At what pressure does ZrPbN2 (P3m1) reach a mean nearest-neighbour distance of 2.0918 Å, within 0.0010 Å? To find out, I run calculations with PET-OMAD-S+D3(BJ) in UPET. Runs are possible only at the following settings: 0, 1.5, 3, 4.5 and 6 GPa.

The first run, at 3 GPa, gives 2.0989 Å.

So far the result is too high. It is known that pressure usually brings the atoms closer together. That points to 6 GPa as the next setting, and it gives 2.0859 Å.

A straight line through the last two runs reaches the target at about 4.6 GPa. The nearest available setting is 4.5 GPa, which gives 2.0922 Å.

With this result inside the tolerance, the search is complete after three runs.